The task is to find, among 10 crystals of space group C2/m that contain tin, one with a transverse speed of sound of 2.732 km/s ± 0.050 km/s. Candidates are calculated one after another with r2SCAN in the unnamed plane-wave code.

Before the search starts, the mean nearest-neighbour distance of the candidates is already available from earlier calculations. The values are collected here.

| candidate | mean nearest-neighbour distance (Å) |
|---|---|
| FeRu5Sn6 | 2.67 |
| ZnSnO3 | 1.96 |
| GeSn3O8 | 1.96 |
| GeSnSeS3 | 2.48 |
| CoRu5Sn6 | 2.66 |
| MnRu5Sn6 | 2.68 |
| Si3Sn | 2.41 |
| GeSn2Te4 | 2.97 |
| SiSn | 2.48 |
| Sr4GeSnO8 | 2.09 |

In earlier results for crystals of space group C2/m that contain tin, those with a larger mean nearest-neighbour distance mostly had a lower transverse speed of sound. This trend is used to decide which candidate to try next.

We start with Si3Sn. Its transverse speed of sound comes out as 3.841 km/s. The value is too high, so the search turns to a larger mean nearest-neighbour distance: GeSn2Te4, at 2.97 Å, gives 1.629 km/s. The straight line through the two latest results reaches the target at a mean nearest-neighbour distance near 2.69 Å, so MnRu5Sn6, at 2.68 Å the nearest remaining choice, is calculated next. It gives 2.712 km/s. The deviation is within the tolerance. The crystal sought has therefore been found after three runs.